For GaCd2CuS4 (I-42m) we set out to find the biaxial strain in the (100) plane at which its minimum direct gap reaches 0.519 eV, within 0.006 eV, by calculation with PBE in the unnamed code. Our runs are restricted to -3.6, -2.4, -1.2 and 0 %, which means any answer must come from among these points.

Our starting point was −2.4 %, where the calculation gave 0.569 eV.

Since the value was above the target and one run alone gave no indication of direction, we tried 0 % next and obtained 0.507 eV.

The runs at −2.4 % and 0 % enclose the target, and a run at −1.2 %, between the two, gave 0.538 eV.

The search ended without a setting that meets the tolerance. The target of 0.519 eV lies between the results for the neighbouring settings −1.2 % and 0 %, but neither comes close enough, and the nearer of the two is 0 % with 0.507 eV. A straight line between the two results reaches the target at about −0.5 %.